### Screening crystals that contain tungsten for a target shear modulus

Among 10 crystals that contain tungsten, one with a shear modulus of 132.0 GPa (tolerance 3.0 GPa) is sought. Candidates are calculated one after the other with PET-OMat-S in UPET 0.3.1.

The table below gives the formation energy of the candidates, as obtained in earlier calculations.

\begin{tabular}{lrr}
\hline
candidate & structure & formation energy (eV/atom) \\
\hline
ZrWSi4 & F222 & -0.38 \\
AlGaW6 & Pm-3 & 0.05 \\
TaWSi2C4 & P3m1 & 0.12 \\
Ta3Nb2WC6 & P-62m & -0.20 \\
TiCu2AgW & I4mm & 0.22 \\
Cr3Ga2W3 & Pmm2 & 0.12 \\
Ti2W5 & C2/m & -0.05 \\
AlWN2 & Cm & -0.57 \\
ZrW2Mo & P2/m & 0.07 \\
AgW3 & Immm & 0.56 \\
\hline
\end{tabular}

Earlier results for crystals that contain tungsten show that those with a higher formation energy mostly have a lower shear modulus. This guides the choice of the next candidate. The first candidate is TiCu2AgW, and its shear modulus comes out as 45.9 GPa. To bring the value up, we go to a lower formation energy. The candidate AlWN2, at -0.57 eV/atom, gives 149.5 GPa. From a linear estimate through the last two results, the target lies near a formation energy of -0.44 eV/atom. The closest remaining candidate is ZrWSi4, at -0.38 eV/atom, which gives 119.5 GPa. The search was stopped after three runs. Its rule, together with the values obtained, points to a formation energy somewhere between -0.57 eV/atom and -0.38 eV/atom, and no untried candidate lies there. The closest result was the one for ZrWSi4, which gave 119.5 GPa.